Which of 11 crystals of space group R-3m has an electronic permittivity of 3.6, within 0.3? The electronic permittivity is calculated for one candidate at a time, with PBEsol in VASP.

We start from known values of the band gap. Earlier calculations give them for all candidates, as listed below.

\begin{tabular}{lr}
\hline
candidate & band gap (eV) \\
\hline
RbNaI2O8 & 2.23 \\
ScAl2InN4 & 1.45 \\
CsYF4 & 6.89 \\
KHF2 & 6.71 \\
KYO2 & 3.97 \\
CaGeN2 & 0.78 \\
RbBiSe2 & 1.04 \\
CsLaTe2 & 1.50 \\
Hf2AgN3 & 1.63 \\
RbYS2 & 2.15 \\
BaSrF4 & 6.69 \\
\hline
\end{tabular}

Earlier results for crystals of space group R-3m show a trend. Those with a larger band gap mostly have a lower electronic permittivity. We use this to guide the choice.

The first candidate is BaSrF4. Its electronic permittivity comes out at 2.4. Too low. A crystal with a smaller band gap is next. KYO2 has 3.97 eV and gives 3.6. This is the crystal we were looking for. No more candidates are needed.